Choosing the biaxial strain in the (001) plane at which LiInO2 (I4_1/amd) attains a required density

For LiInO2 (I4_1/amd), which biaxial strain in the (001) plane gives a density of 5.912 g/cm³, within 0.006 g/cm³? We answer this with calculations in MACE 0.3.16, using MACE-MPA-0+D3(BJ). The choice of settings is limited to -3, -1.5, 0, +1.5 and +3 %, and no further values can be calculated.

A first calculation at +1.5 % yields 5.774 g/cm³.

So far the result is too low. Given that stretching a crystal usually lowers its density, the setting on the side indicated is −1.5 %, and it yields 5.908 g/cm³. The result falls within the tolerance, so no further runs are needed. In all, two runs were made.